### Finding the biaxial strain in the (001) plane at which V4Zn5 (I4/mmm) reaches a given density

Using VASP 6.6.1 and PBEsol, we sought the biaxial strain in the (001) plane at which the density of V4Zn5 (I4/mmm) comes to 7.26 g/cm³, with a tolerance of 0.01 g/cm³. No setting other than -1.6, -0.8, 0, +0.8 and +1.6 % can be run.

At 0 %, the starting value is 7.31 g/cm³.

+1.6 % is run next, because the value is too high and stretching a crystal usually lowers its density. It gives 7.22 g/cm³.

A straight line through the last two runs reaches the target near +0.89 %. The nearest available setting, +0.8 %, gives 7.27 g/cm³.

That matches 7.26 g/cm³ within tolerance, so the search stops here, after three runs.